Target phonon-limited electron mobility at 300 K in the strained plane for GaSb (zinc blende): search over biaxial strain in the (001) plane

For GaSb (zinc blende), the biaxial strain in the (001) plane giving a phonon-limited electron mobility at 300 K in the strained plane of 15203 cm²/(V s) within 2000 cm²/(V s) is located by calculations with PBEsol in Quantum ESPRESSO. For the mobility, the bands were fitted to HSE06 in VASP, and the electron–phonon couplings come from a GGA in Quantum ESPRESSO. Runs can be performed at -3.6, -2.4, -1.2 and 0 %, and at no other setting.

Run 1 is made at 0 % and gives 35276 cm²/(V s).

The first run used the extreme setting at one end of the available range, and its value was already too high. Only settings on one side of it could therefore bring the value down, and the next run used −1.2 %, which gave 15933 cm²/(V s). This lies within the tolerance of the target value, and the search ends here.